Among 12 crystals of space group Fmm2, we looked for a crystal with a minimum direct gap of 4.992 eV, within 0.200 eV. Each candidate was calculated separately with PBE in GPAW 26.7.0.

We started from the mean nearest-neighbour distance of the candidates, which earlier calculations had already provided, as given below.

| candidate | mean nearest-neighbour distance (Å) |
|---|---|
| K2Au2I3F3 | 2.37 |
| Cs2SnI3Br3 | 3.07 |
| Mg2Zn2TeSe3 | 2.55 |
| Rb2Au2I3Cl3 | 2.74 |
| Cs2Au2IBr5 | 2.83 |
| Na3VAs2Cl2 | 2.46 |
| Si3CO8 | 1.52 |
| AlGaIn2As4 | 2.53 |
| ZrSi3O8 | 1.66 |
| Zn2Cd2TeSe3 | 2.57 |
| Rb2SnI3Br3 | 3.04 |
| K2Au2I3Cl3 | 2.67 |

Previous results for crystals of space group Fmm2 pointed to a smaller minimum direct gap in those with a larger mean nearest-neighbour distance, and this served as the guide for the search.

K2Au2I3Cl3 was taken first, and its minimum direct gap came out at 0.529 eV. Because the last result was too low, Si3CO8, with a smaller mean nearest-neighbour distance of 1.52 Å, was calculated next and gave 5.290 eV. A straight line through the last two results put the target at a mean nearest-neighbour distance of about 1.59 Å. Of the candidates left, ZrSi3O8 came nearest, at 1.66 Å, and it gave 4.861 eV. That result matched 4.992 eV within the tolerance, so the search stopped after three runs.